### Screening of crystals of space group R3m for a target elastic constant C12

Among 15 crystals of space group R3m, a crystal with an elastic constant C12 of 30.55 GPa within 3.00 GPa is sought. The elastic constant C12 is calculated for one candidate at a time, with PBEsol in VASP.

The table below lists the mean nearest-neighbour distance of each candidate, taken from earlier calculations.

| candidate | mean nearest-neighbour distance (Å) |
|---|---|
| MgSiN2 | 1.7850 |
| AlGaIn3As5 | 2.5252 |
| MgCd3Te2S2 | 2.5948 |
| MgZnTe2 | 2.6707 |
| LuAlO3 | 1.9247 |
| Ga3B2P5 | 2.1307 |
| Si3Sn | 2.4110 |
| HgNO3 | 1.5632 |
| Zn2AsI | 2.4678 |
| Al3GaBiAs3 | 2.4901 |
| YGaN2 | 2.0275 |
| MgGaInSe4 | 2.5317 |
| Ge4TeSe3 | 2.6768 |
| LiAsSe2 | 2.7040 |
| CsGeBr3 | 2.8778 |

A trend is known from earlier results for crystals of space group R3m: a larger mean nearest-neighbour distance mostly goes with a lower elastic constant C12. It is applied here to guide the choice.

The first candidate is MgCd3Te2S2, with a calculated elastic constant C12 of 37.18 GPa. A larger mean nearest-neighbour distance is sought because the last value is too high. The candidate Ge4TeSe3 (2.6768 Å) is taken and gives 25.80 GPa. A straight line through the last two results puts the target at a mean nearest-neighbour distance of about 2.6426 Å. Of the remaining candidates, MgZnTe2 comes nearest (2.6707 Å) and gives 30.07 GPa. The crystal sought is thereby found, and no further candidates are examined.